For WMoS4 (P-6m2), the volume per atom depends on the biaxial strain in the (0001) plane. The aim is to find the setting that gives 18.05 Å³ within a tolerance of 0.03 Å³, and PBE+D3(BJ) calculations in the unnamed code are used for this. It is assumed that runs are possible at 0, +0.75, +1.5 and +2.25 % and at no other settings.

The first run, at 0 %, gives 17.37 Å³.

The next setting is fixed by the observation that stretching a crystal usually gives it more volume. As the present value is too low, the run is made at +1.5 %. It gives 17.81 Å³.

A straight line through the last two runs reaches the target at about +2.32 %. The nearest available setting is +2.25 %, which gives 18.03 Å³.

This value is accepted, as it lies within the tolerance of the target.

A summary of all runs is given in the following table, arranged in the order in which they were made.

```
strain (%)  volume per atom (Å³)
0                          17.37
1.5                        17.81
2.25                       18.03
```